Search among crystals of space group P3_121 for a set band gap

Which of these 13 crystals of space group P3_121 has a band gap of 4.91 eV, within 0.20 eV? We calculate the band gap one candidate at a time, using r2SCAN in VASP 6.6.1. Earlier calculations give the volume per atom of each candidate:

| candidate | volume per atom (Å³) |
|---|---|
| BeF2 | 10.78 |
| BAsO4 | 10.40 |
| GeS2 | 23.30 |
| CdF2 | 12.94 |
| B2O3 | 9.11 |
| GaPO4 | 12.86 |
| B2S3 | 18.22 |
| S | 27.37 |
| In2O3 | 12.28 |
| InAsO4 | 14.90 |
| AlAsO4 | 13.77 |
| GeSe2 | 27.35 |
| B2Se3 | 22.05 |

Earlier results for crystals of space group P3_121 show that a larger volume per atom mostly goes with a smaller band gap. This guides the choice. Start: S, with a band gap of 2.48 eV. The value falls short. A crystal with a smaller volume per atom should help. B2Se3, at 22.05 Å³, gives 2.01 eV. The run on B2Se3 did not follow the volume per atom trend. The result moved away from the target. The search goes on. As the result is too low, the search moves to a smaller volume per atom and takes InAsO4 (14.90 Å³), which comes out at 3.08 eV. Too low. We choose BAsO4, with a smaller volume per atom of 10.40 Å³. It gives 5.03 eV. This is the crystal that was looked for. The search ends after four runs.